Which of 13 films with (110) faces reaches an ionisation energy of 6.86 eV, within 0.20 eV? To answer this, I computed the ionisation energy of one candidate at a time with r2SCAN in the unnamed plane-wave code. Earlier calculations provide the mean nearest-neighbour distance for each of the candidates. These values are collected in the table below.

```
candidate      crystal structure    film  mean nearest-neighbour distance (Å)
KCl(110)               rock salt  15.8 Å                                3.098
Cu2SiS3(110)              Cmc2_1  16.3 Å                                2.157
Bi2SeO6(110)                Ccce  10.7 Å                                1.887
GeSn4Te5(110)                 I4  13.9 Å                                2.917
CdSiBi2(110)               I-42d   4.6 Å                                2.658
In2SbAs(110)               I-42d  11.2 Å                                2.684
BeSnAs2(110)               I-42d   7.9 Å                                2.327
CdPb4Te5(110)               I4/m  21.2 Å                                3.042
LiCl(110)              rock salt   3.6 Å                                2.295
LiF(110)               rock salt   9.9 Å                                1.931
BeO(110)                P4_2/mnm  14.7 Å                                1.590
ScN(110)             zinc blende   8.6 Å                                2.053
Ba4P2O(110)                 Cmce  16.2 Å                                2.821
```

I chose candidates using a trend seen in earlier results for films with (110) faces: those with a larger mean nearest-neighbour distance mostly have a lower ionisation energy. The first candidate was In2SbAs(110), for which I obtained an ionisation energy of 4.91 eV. The result lies below the target, which calls for a smaller mean nearest-neighbour distance. I took ScN(110), at 2.053 Å, and its calculation gave 3.68 eV. The result for ScN(110) moved away from the target, contrary to the rule of thumb, so the mean nearest-neighbour distance is evidently not all that matters. I continued the search nonetheless. Since the result is below the target, the next candidate was BeO(110), with a smaller mean nearest-neighbour distance of 1.590 Å. This gave 7.45 eV. Since the result is above the target, the next candidate was Bi2SeO6(110), with a larger mean nearest-neighbour distance of 1.887 Å. This gave 6.85 eV. This crystal is therefore the one I was looking for.